Which of the crystals with the cubic perovskite structure has the wanted volume per atom

Question: which of 8 crystals with the cubic perovskite structure has a volume per atom of 12.89 Å³, within 0.10 Å³? The volume per atom is calculated with r2SCAN in VASP, one candidate at a time.

Candidates and their known mean atomic mass:

```
candidate  mean atomic mass (u)
SrZrO3                     45.4
CsSnI3                    126.5
KNiF3                      31.0
CaZrO3                     35.9
BaWO3                      73.8
MgZrO3                     32.7
LaYO3                      55.2
KPdF3                      40.5
```

For crystals with the cubic perovskite structure, mean atomic mass and volume per atom mostly rise together: a higher mean atomic mass, a larger volume per atom. This guides which candidate comes next.

Run 1 is CsSnI3. Its volume per atom comes out as 48.66 Å³. This is too high. The next candidate is MgZrO3, whose mean atomic mass is lower, at 32.7 u. It gives 13.62 Å³. Too high, so the search moves to a lower mean atomic mass. KNiF3 has 31.0 u and gives 12.88 Å³. This is the crystal searched for. The search ends.